Picking out one of the crystals that contain calcium by its maximum atomic spin moment

Among 9 crystals that contain calcium, I'm looking for one whose maximum atomic spin moment comes to 3.991 μB, within 0.100 μB. Method: LAK in VASP 6.6.1, one candidate per run. The geometries used here were relaxed with PBEsol first.

From earlier calculations, the density of states near the Fermi level of each candidate is already known:

\begin{tabular}{lrr}
\hline
candidate & structure & DOS within 0.2 eV of the Fermi level (states/eV per atom) \\
\hline
SrCaScIrO6 & F-43m & 0.25 \\
CaCoO3 & cubic perovskite & 0.54 \\
SrCaScReO6 & F-43m & 0.47 \\
CaFeO2 & P4/mmm & 0.27 \\
CaCoNiAs2 & I-4m2 & 0.32 \\
CaCrMoO6 & P312 & 0.43 \\
CaY2CrO6 & R-3 & 0.52 \\
CaMnPb & P4/nmm & 0.58 \\
CaMnZn & P4/nmm & 0.52 \\
\hline
\end{tabular}

The choice leans on earlier results for crystals that contain calcium, where a higher density of states near the Fermi level has mostly meant a larger maximum atomic spin moment.

First candidate: SrCaScReO6. Its maximum atomic spin moment comes out at 0.000 μB. The result is below the target, so the next candidate should have a higher density of states near the Fermi level. CaCoO3 has 0.54 states/eV per atom and comes out at 2.234 μB. Too low. Going to a higher density of states near the Fermi level, I picked CaMnPb (0.58 states/eV per atom), which gives 4.120 μB. Nothing found after three runs. The goal was 3.991 μB, and the results point to a density of states near the Fermi level somewhere between 0.54 states/eV per atom and 0.58 states/eV per atom. No candidate left to try sits in that range. The nearest value came from CaMnPb, with 4.120 μB.